Which of these 8 crystals that contain aluminium comes to an effective hole mass of 1.81 mₑ within 0.05 mₑ? Candidates are taken one at a time, with PBEsol calculations in SIESTA 5.4.2. Before these calculations, all structures were relaxed with PBE. Earlier calculations give the following values of band gap for the candidates.

```
candidate,band gap (eV)
LaAlO3 (R-3c),3.9
Al2AsP (P3m1),1.5
Al2Ga3SbAs4 (Imm2),0.4
Al5As4P (I-4m2),1.4
LaAl2BiO6 (R32),2.5
ScAlGa2Se6 (R3),0.7
Al3BP4 (Cm),0.8
YAlInN3 (P-3m1),1.2
```

The choice is steered by earlier results for crystals that contain aluminium, in which band gap and effective hole mass mostly rise together, a larger band gap going with a larger effective hole mass. The first candidate is YAlInN3, and its effective hole mass comes out as 0.62 mₑ. As the result is below the target, the next candidate should have a larger band gap. LaAl2BiO6, at 2.5 eV, comes out at 1.84 mₑ. That is the one. Two runs in all.